# Target density in crystals that contain palladium: a candidate search

For 9 crystals that contain palladium, the aim is to find one with a density of 16.77 g/cm³ (tolerance 0.30 g/cm³). The density was obtained one candidate at a time, using revTPSS in VASP.

For each candidate, the mean atomic mass is already available:

| candidate | mean atomic mass (u) |
|---|---|
| LiPd (WC type) | 56.68 |
| PdTeSe (Pca2_1) | 104.33 |
| Pd3Pt2IrGe3 (Pm) | 124.39 |
| SrPd2Sb2 (I4/mmm) | 108.80 |
| SrCuPdGe2 (I-4m2) | 80.57 |
| PdPt (P4/mmm) | 150.75 |
| PdSe2 (Pa-3) | 88.12 |
| NiPd (WC type) | 82.56 |
| CoPd (R-3m) | 82.68 |

Among crystals that contain palladium, mean atomic mass and density mostly rise together according to earlier results. This trend was used to pick the next candidate.

1. Pd3Pt2IrGe3 was calculated first and gives 13.81 g/cm³.
2. As the result is below the target, PdPt was chosen next for its higher mean atomic mass (150.75 u). This gives 16.97 g/cm³.

This crystal is thus the one that was sought, found after two runs.